### The Debye temperature of CdSe (wurtzite) as a function of share of Cd replaced by Hg

The aim here is to find the share of Cd replaced by Hg at which the Debye temperature of CdSe (wurtzite) reaches 170.2 K, within 2.0 K. The calculations use r2SCAN in VASP 6.6.1. The settings available for the runs were 0, 16.7, 66.7, 83.3 and 100 %, and no others.

Our first run is at 0 %, and it comes out at 179.6 K. Our first run used the outermost setting there is, and the value it gave is too high. That leaves just one side to explore, so we move on to 66.7 %, which yields 150.8 K.

Drawing a straight line through the last two results, we expect the target at about 22 %. The nearest setting we can use is 16.7 %. It gives 171.6 K. That is close enough to the target of 170.2 K, and the search stops after three runs.